## Pressure and the lattice parameter c of WSi2 (I4/mmm)

At which pressure does the lattice parameter c of WSi2 (I4/mmm) come to 7.706 Å, within a tolerance of 0.007 Å? This is established through calculations with r2SCAN using VASP. Results can be obtained at 0, 5, 10 and 15 GPa, and at no other settings.

The starting point is 15 GPa, which gives 7.684 Å. It is known that pressure usually shortens the lattice parameters. As the value at this stage is too low, the search proceeds to 10 GPa, which gives 7.721 Å. The settings 10 GPa and 15 GPa are adjacent among those available, and the target of 7.706 Å lies between their results, yet neither result falls within the tolerance. The closer of the two is 10 GPa, with 7.721 Å. Linear interpolation between the two results places the target at about 12.0 GPa.